Finding the share of Al replaced by Ga that gives AlN (wurtzite) a chosen volume per atom

Here the task is to find the share of Al replaced by Ga that brings the volume per atom of AlN (wurtzite) to 11.08 Å³, with a tolerance of 0.05 Å³. The runs are done with PBEsol in the unnamed code. For this question I work with the settings 0, 33.3, 66.7, 83.3 and 100 % only, because those are the ones at which a run can be done.

Starting at 100 %, I find 11.37 Å³.

My first run used a setting at one end of the range, and the value came out too high. That leaves settings on one side only, so I try 66.7 % next, which gives 11.07 Å³. That is within the tolerance, so I stop here.